It is to be determined at which strain along [010] under uniaxial stress a density of 5.284 g/cm³ ± 0.005 g/cm³ is obtained for InAlN2 (Cm). PBE calculations are run in VASP for this. Runs can be performed at the following settings only: 0, +1.2, +2.4 and +3.6 %.

A starting run at 0 % yields 5.356 g/cm³.

It is known that stretching a crystal usually lowers its density. With the current value too high, the search was therefore moved to +2.4 %, which gave 5.298 g/cm³.

The last step went the right way but not far enough, so +3.6 % is tried next. It gives 5.272 g/cm³.

Between the neighbouring settings +2.4 % and +3.6 % the target of 5.284 g/cm³ is crossed, yet neither result falls within the tolerance. The best result, 5.272 g/cm³, was obtained at +3.6 %. If a straight line is drawn between the two results, 5.284 g/cm³ is reached at about +3.0 %.

The runs described in this section are listed below in chronological order.

<table>
<tr><th>strain (%)</th><th>density (g/cm³)</th></tr>
<tr><td>0</td><td>5.356</td></tr>
<tr><td>2.4</td><td>5.298</td></tr>
<tr><td>3.6</td><td>5.272</td></tr>
</table>